This section searches 11 crystals of space group Pm for a band gap of 1.31 eV, with a tolerance of 0.10 eV. Each candidate is calculated in turn with PBE+D2 using Quantum ESPRESSO. The geometries had been optimized with PBE prior to the calculations reported here. The following table gives the known mean atomic mass of every candidate.

```
candidate   mean atomic mass (u)
Si5GeN8                    23.22
In4Sb2AsP                 101.09
AlGa5P6                    46.79
Ge3Sn3N8                   49.01
AlCoCu                     49.82
Si3Ge3N8                   29.59
SiGe                       50.36
Co3Ni3Pd2                  70.71
Si2Ge3SnN8                 36.06
Sc5Al3N8                   26.11
AlGa2In3P6                 58.06
```

For crystals of space group Pm, earlier results indicate that the mean atomic mass and the band gap mostly move in opposite directions: a higher mean atomic mass tends to accompany a smaller value of band gap. The choice of candidates follows this.

The first candidate is Ge3Sn3N8, with a band gap of 0.56 eV. The result lies below the target. The search therefore moves to Si2Ge3SnN8, whose mean atomic mass is lower at 36.06 u, and obtains 2.03 eV. A straight line through the previous two results reaches the target at a mean atomic mass of about 42.40 u. Calculating AlGa5P6, the closest remaining candidate at 46.79 u, gives 1.60 eV. The search ends without a match. According to the results obtained and the rule guiding the search, the wanted crystal should have a mean atomic mass between 46.79 u and 49.01 u, yet no candidate still untried falls in this range. The nearest value, 1.60 eV, belongs to AlGa5P6.